A worked example: the volume per atom of Al2Ga2BP5 (R3m) as a function of the strain along [11-20] under uniaxial stress

Suppose we need the volume per atom of Al2Ga2BP5 (R3m) to be 18.15 Å³, to within 0.02 Å³. At which strain along [11-20] under uniaxial stress does that happen? Calculations with PET-OMat-S+D3(BJ) in UPET can tell us. Before you choose, check which settings are available. The calculations exist only for -4.5, -3, -1.5 and 0 %.

To begin, a run at 0 % yields 18.44 Å³.

So far the value is too high. Since stretching a crystal usually gives it more volume, the next setting should lie on the side this points to, so we try −3 %. It gives 18.14 Å³. We are now within the tolerance, which ends the search after two runs.